For LaYAl2O6 (I-42m), the biaxial strain in the (001) plane is sought at which the density equals 6.023 g/cm³ within a tolerance of 0.010 g/cm³. The calculations use PBE in GPAW. At settings other than -3, -2, -1 and 0 %, no runs could be done.

Starting at 0 %, one obtains 5.809 g/cm³.

The current result is too low, and stretching a crystal usually lowers its density. This fixes the side on which the next setting is chosen. At -1 % the calculation gives 5.882 g/cm³.

A straight line fitted through the two latest points meets the target near -2.9 %. The closest setting available, -3 %, yields 6.027 g/cm³.

This result is close enough to the target of 6.023 g/cm³, so the search stops here, after three runs in total.